**AlFe3 (Fm-3m): setting the in-plane stress by way of the biaxial strain in the (111) plane**

The question here is at which biaxial strain in the (111) plane the in-plane stress of AlFe3 (Fm-3m) reaches −6.3 GPa, within 0.6 GPa, and we answer it with PET-OMat-S calculations in UPET. Keep in mind, though, that runs are possible at -2, -1, +1 and +2 % and nowhere in between.

The first run is at +2 %, and it comes out at 6.2 GPa.
What we have so far is too high. Physics helps here: more stretching needs more tensile stress. Following that, the next setting is +1 %, and it gives 3.3 GPa.
The linear estimate from the last two runs is about −2.3 %. We take −2 %, as close as we can get, which gives −6.6 GPa.
That is within the tolerance of the target, so the search stops here.

Putting it all in one place, the table shows the runs from above in the same order as they were carried out.

| strain (%) | in-plane stress (GPa) |
|---|---|
| 2 | 6.2 |
| 1 | 3.3 |
| −2 | −6.6 |